Consider 12 crystals that contain copper. Using PBEsol in VASP 6.6.1, we calculate the Fermi velocity candidate by candidate until one reaches 4.79 ×10⁵ m/s within 0.30 ×10⁵ m/s. Earlier calculations give the volume per atom of each candidate, as listed in the table below.

```
candidate          volume per atom (Å³)
LiNiCu2 (P4/mmm)                   11.1
CuGe2 (I4/mmm)                     15.9
MnCu2Sb (Heusler)                  14.8
Cu3Pt (C2/m)                       12.4
CoCuPtRu (P4mm)                    12.5
InCu2Au (P4/mmm)                   15.1
CoCuAgSn (Pmmm)                    14.5
NiCu2Pt (Pmm2)                     12.1
HfZnCu2 (Heusler)                  14.1
CuAgGe2 (P-3m1)                    17.0
InCu2Au (P-3m1)                    15.8
CuPdSnSb (P3m1)                    19.3
```

Among crystals that contain copper, earlier results show that a larger volume per atom mostly goes with a higher Fermi velocity. This trend helps us decide which candidate to try next.

1. Beginning with HfZnCu2, we find 6.11 ×10⁵ m/s.
2. This is too high, so we turn to a crystal with a smaller volume per atom: Cu3Pt, whose volume per atom is 12.4 Å³. It gives 6.75 ×10⁵ m/s.
3. With Cu3Pt the value moved the wrong way, which shows that the volume per atom is not the only thing that matters. We carry on. Since the result is too high, we choose LiNiCu2, whose volume per atom of 11.1 Å³ is smaller. The calculation gives 4.94 ×10⁵ m/s.

We have therefore found the crystal we were looking for, after three runs in total.